Adjusting the strain along [010] under uniaxial stress to set the density of GaInN2 (Pmc2_1)

Using UPET with PET-MAD-S 1.6, we search for the strain along [010] under uniaxial stress at which the density of GaInN2 (Pmc2_1) comes to 6.578 g/cm³ within 0.004 g/cm³. The choice is restricted to the settings -1.5, -0.75, 0, +0.75 and +1.5 %, since runs are possible at these values only.

A first calculation at 0 % yields 6.619 g/cm³.

It is well established that stretching a crystal usually lowers its density. With the current value too high, the sensible next choice is +0.75 %, and it yields 6.598 g/cm³.

A linear estimate through the two most recent results points to about +1.46 %. At +1.5 %, the nearest setting available, we get 6.576 g/cm³.

Since this lies within the tolerance, no further runs are needed.

For reference, every run described above is collected in the following table, in the order it was carried out.

| strain (%) | density (g/cm³) |
|---|---|
| 0 | 6.619 |
| 0.75 | 6.598 |
| 1.5 | 6.576 |